The search runs over 13 crystals of space group Pmc2_1. The target formation energy is -0.88 eV/atom, within 0.10 eV/atom. One candidate at a time gets a PBEsol calculation in VASP.

One thing is known in advance: the mean atomic mass. This table gives it for each candidate.

```
candidate,mean atomic mass (u)
HgSiH2O4,37
PdIrSi2,89
FeNiB2,34
Pt2WSi3,110
TaAl2Pt,107
ScTaGa2Pd2,96
AgSbAsI,108
TiIrSi2,74
ZnCdTe2,108
SrSc2TiO6,32
BaNa2CdSb2,90
AgAuHg2Te2I2,152
TiSiO4,23
```

Earlier results give us a hint for crystals of space group Pmc2_1. Those with a higher mean atomic mass mostly have a higher formation energy as well. We let this guide the choice. First up is AgSbAsI, which gives 0.18 eV/atom. The value is above the target. Next comes a crystal with a lower mean atomic mass: TiIrSi2, at 74 u. Its result is -0.60 eV/atom. Too high. We move to HgSiH2O4, whose mean atomic mass is lower at 37 u. That gives -1.42 eV/atom. Look at the window first. By our rule and the results, the mean atomic mass we want sits between 37 u and 74 u. Now look at what is left to try. Nothing untried lands between those two values. The nearest result came from TiIrSi2, with -0.60 eV/atom.